We look for the strain along [001] under uniaxial stress that brings the volume per atom of Fe2Ni8PdPt (Pm) to 11.631 Å³, allowing a tolerance of 0.005 Å³. The calculations use SevenNet-l3i5 in SevenNet. Calculations are available only at -4.5, -3, -1.5 and 0 %, so the answer has to be one of these settings.

At 0 %, the starting point, the result is 11.716 Å³. The value so far is too high. Since stretching a crystal usually gives it more volume, the next setting to try is -3 %, which gives 11.644 Å³. Moving in the same direction again, to -4.5 %, gives 11.620 Å³. Here the search finds no suitable setting. 11.631 Å³ falls between the results of -4.5 % and -3 %, two neighbouring settings, and both lie outside the tolerance. The closest result is that of -4.5 %, namely 11.620 Å³, and a linear interpolation suggests -3.8 %.